At which shear strain between [11-20] and [1-100] does the minimum direct gap of RbYO2 (R-3m) come to 7.38 eV, within 0.01 eV? Calculations with GLLB-SC, run in GPAW 26.7.0, are used to settle this. These calculations start from structures relaxed in a preceding step with PBEsol. Calculations are limited to a fixed set of settings, namely 0, +1.12, +2.25 and +3.38 %.

A first calculation at 0 % yields 7.44 eV. With the starting setting at the edge of what is available and its result above the target, the search can only proceed in one direction. It moves to +1.12 %, where the calculation returns 7.41 eV. Following a straight line through the previous two runs, the target should lie near +2.2 %. The nearest setting that can be used is +2.25 %, and it yields 7.38 eV. With this, the target of 7.38 eV is met within the tolerance, and no further runs are needed.